This search finds the biaxial strain in the (0001) plane that gives Tl3Br2Cl (P-6m2) a band gap of 1.992 eV, within 0.005 eV. Each run is a WC calculation in FLEUR MaX-R8.1. The geometries used here were relaxed with PBE in an earlier step. No setting other than -2.4, -1.2, 0, +1.2 and +2.4 % can be run.

At 0 %, the first run yields 2.013 eV.

One run cannot show the direction for a value above the target. A run at +2.4 % is added and gives 1.970 eV.

By a linear estimate the target lies at about +1.2 %. The run at +1.2 %, the nearest setting, gives 1.990 eV.

This matches the target within the tolerance. The search ends here, after three runs.

All runs described above are listed below in the order they were made.

| strain (%) | band gap (eV) |
|---|---|
| 0 | 2.013 |
| 2.4 | 1.970 |
| 1.2 | 1.990 |